Here the question is at what biaxial strain in the (110) plane the density of Rh (fcc) comes to 12.95 g/cm³ within 0.03 g/cm³, and it is answered by OFR2 calculations run in VASP 6.6.1. Only the settings -2, -1, 0, +1 and +2 % were accessible in the calculations.

At 0 %, the initial value is 12.61 g/cm³. Given that stretching a crystal usually lowers its density, and that the value so far is too low, the next setting is -1 %. It gives 12.78 g/cm³. Next, -2 % is chosen as the available setting nearest to -2.0 %, where a straight line through the last two results meets the target. It gives 12.95 g/cm³. The result meets the target of 12.95 g/cm³ within the tolerance, which ends the search.